The target is a volume per atom of 20.837 Å³ for Zn3Cd2S5 (R3m), within 0.030 Å³. We calculate with WC in SIESTA to locate the biaxial strain in the (11-20) plane that gives it. Runs are available at -3, -2, -1 and 0 % and at no other setting.

Our first run uses -3 % and returns 20.669 Å³. The value so far is too low. Since stretching a crystal usually gives it more volume, the search moves to -1 %, which gives 21.016 Å³.

The linear estimate from the last two runs points to about -2.0 %, so we run at -2 %, the closest available setting. It yields 20.831 Å³. The value is close enough to the target, so the search concludes after three runs.